Biaxial strain in the (0001) plane and the density of Bi2Te3 (R-3m)

The task is to find the biaxial strain in the (0001) plane at which the density of Bi2Te3 (R-3m) reaches 7.90 g/cm³, within 0.01 g/cm³. PET-OMat-S+D3(BJ) calculations in UPET provide the answer. The available runs cover -1.5, -0.75, 0, +0.75 and +1.5 % and no settings in between.

At 0 %, the first run yields 7.86 g/cm³. The current result is too low, and stretching a crystal usually lowers its density. The search therefore tries -1.5 % next and obtains 7.95 g/cm³. The straight line through the two latest runs hits the target at about -0.67 %. We take -0.75 %, the nearest setting, and obtain 7.90 g/cm³. This lies within the tolerance around the target of 7.90 g/cm³, so the search stops after three runs.